### Adjusting biaxial strain in the (010) plane to reach a target mean nearest-neighbour distance in GaIn3N4 (Pm)

The task is to find the biaxial strain in the (010) plane that brings the mean nearest-neighbour distance of GaIn3N4 (Pm) to 2.0697 Å within 0.0010 Å. To this end, calculations were performed with PBEsol in VASP. The available settings are limited to -1, 0, +1 and +2 %, and calculations at intermediate values are not possible.

The initial run was made at 0 % and produced 2.0611 Å.

The value obtained so far is too low. Since stretching a crystal usually moves its atoms apart, the next run was made at +1 %, which gives 2.0697 Å.

This lies within the tolerance of the target, and the search is concluded after two runs.